We search for the share of Te replaced by S at which the mean nearest-neighbour distance of Ga2Tl2Te3Se (Pma2) equals 2.639 Å within 0.010 Å, using PET-OMAD-S in UPET. Runs can only be done at 0, 33.3, 66.7, 83.3 and 100 %. Nothing in between is available.

A first run at 100 % gives a value of 2.525 Å. Run 1 was at an end of the available range. The value was too low. The search continues on the one remaining side. Setting 66.7 % gives 2.584 Å. From a linear estimate through the last two points, the target lies near 36 %. The closest available setting, 33.3 %, yields 2.643 Å. The target of 2.639 Å is met within the tolerance, and the search finishes after three runs.

For reference, the runs are collected here in the order in which they were carried out.

| share replaced (%) | mean nearest-neighbour distance (Å) |
|---|---|
| 100 | 2.525 |
| 66.7 | 2.584 |
| 33.3 | 2.643 |